### Finding the share of Ag replaced by Au that gives Ag (fcc) the wanted lattice parameter a

We want to find the share of Ag replaced by Au at which Ag (fcc) has a lattice parameter a of 4.2331 Å, within 0.0004 Å. The runs are done with GFN1-xTB in tblite 0.8.0. Keep in mind that calculations are available only at 0, 3.7, 6.25 and 12.5 %, so the answer has to be one of these settings.

At 12.5 %, the first calculation yields 4.2380 Å. Result of the first run, at an extreme setting: too high. Settings on one side are therefore excluded, and 6.25 % is run next. It gives 4.2344 Å.

Fitting a straight line to the last two results suggests 4.0 %. Rounding to the nearest available setting, we run 3.7 % and get 4.2332 Å. The target is met within the tolerance, and the search is complete.